This entry records a search among 16 single layers for an electron affinity of 4.741 eV, within 0.100 eV. I run rSCAN in VASP for one candidate at a time. Before these calculations I relaxed the structures with PBE. I list the band gap of each candidate here, as known from earlier calculations.

| candidate | band gap (eV) |
|---|---|
| Bi2S3 | 1.674 |
| Zr2PtSnSe8 | 0.615 |
| In2ICl | 2.232 |
| InCl | 3.075 |
| InI | 2.421 |
| GaSbTe2Se | 0.869 |
| SnPbO2 | 2.828 |
| PtTeS | 0.669 |
| Zr2PtSnS8 | 1.202 |
| PtS2 | 1.981 |
| PtTe2 | 0.899 |
| Sb2S3 | 1.432 |
| Cd2PI | 0.878 |
| CrPS4 | 1.335 |
| Sn2Pb2SO3 | 2.188 |
| CrPSe4 | 0.604 |

Earlier results for single layers show that those with a larger band gap mostly have a smaller electron affinity. I use this to guide the choice.

1. Starting with Zr2PtSnSe8, I obtain an electron affinity of 5.352 eV.
2. That is too high, so I take a crystal with a larger band gap: Zr2PtSnS8, with 1.202 eV. It gives 5.579 eV.
3. Against the rule of thumb, Zr2PtSnS8 takes the value further from the target. So the band gap is not the only factor, and the search continues. To bring the value down I go to a larger band gap: PtS2 at 1.981 eV gives 4.724 eV.

I stopped here, since this crystal fits the target of 4.741 eV.